The pressure at which CoIrGe (P6_3/mmc) attains a lattice parameter a of 4.0068 Å, within 0.0030 Å, is sought through calculations with PET-MAD-S 1.6 in UPET 0.3.1. Results are available solely for 0, 3, 6 and 12 GPa.

Initially, at 6 GPa, the value is 3.9937 Å.

It is known that pressure usually shortens the lattice parameters. As the value obtained so far is too low, 3 GPa is chosen next and yields 4.0078 Å.

The result matches the target of 4.0068 Å within the tolerance, so the search ends after two runs.

The exact target of 4.0068 Å corresponds, by interpolation, to about 3.21 GPa.